This entry finds the biaxial strain in the (001) plane at which the maximum zone-centre phonon frequency without LO shift of AlN (rock salt) reaches 518.88 cm⁻¹, within 7.00 cm⁻¹. Calculations with PBEsol in VASP 6.6.1 supply each value. Only the settings -3.6, -2.4, -1.2 and 0 % are available for this search.

A first run at -3.6 % returns 615.28 cm⁻¹. The first result, from a setting at the end of the range, lies above the target. The remaining settings all lie on one side, and the search picks -2.4 % from them. This run returns 564.88 cm⁻¹. The last two runs, joined by a straight line, point to about -1.3 %. The search takes -1.2 %, the nearest available, and obtains 515.09 cm⁻¹. With this result inside the tolerance, the search concludes after three runs.